# Matching a required elastic constant C33 within a set of crystals of three elements

Target: an elastic constant C33 of 203.93 GPa, within 10.00 GPa, among 9 crystals of three elements. Each candidate is calculated with MACE-MPA-0 in MACE, one after the other.

For each candidate, the mean nearest-neighbour distance is already known from earlier calculations:

```
candidate,mean nearest-neighbour distance (Å)
NbRuN2 (P3m1),1.98
ZnNiPd2 (P4/mmm),2.62
MgCdS2 (I-42d),2.49
Ga4InN5 (R-3m),2.16
NaEuGa6 (P4/mmm),3.02
NiAg2Ru (R3m),2.63
Zr6ZnSb2 (P-62m),2.86
Ta5Nb5N12 (P321),2.14
GdAuSb2 (P4/nmm),3.04
```

The choice of candidate follows a trend from earlier results for crystals of three elements: where the mean nearest-neighbour distance is larger, the elastic constant C33 is mostly lower.

Calculation of Ta5Nb5N12 comes first and gives 482.24 GPa. With the value too high, Zr6ZnSb2 follows, with a larger mean nearest-neighbour distance of 2.86 Å. It yields 128.63 GPa. A straight line through the last two results puts the target at a mean nearest-neighbour distance of about 2.71 Å. Of the remaining candidates, NiAg2Ru comes nearest, at 2.63 Å, and gives 203.01 GPa. With this value inside the tolerance, the crystal is the one sought, and the workflow finishes after three runs.